To find the biaxial strain in the (0001) plane that brings the in-plane stress of In3SbP2 (P3m1) to -1.193 GPa (within 0.200 GPa), I ran a series of PBEsol calculations with VASP 6.6.1. For this one, runs can be done at -2, -1, +1 and +2 % and nowhere in between.

Starting at +2 %, the run gives 2.089 GPa. The value so far is too high. Since more stretching needs more tensile stress, the next setting to try is +1 %, and that gives 1.088 GPa. A straight line through the last two runs reaches the target at about -1.3 %. The nearest available setting is -1 %, which gives -1.171 GPa. The result is within the tolerance around the target, which ends the search after three runs.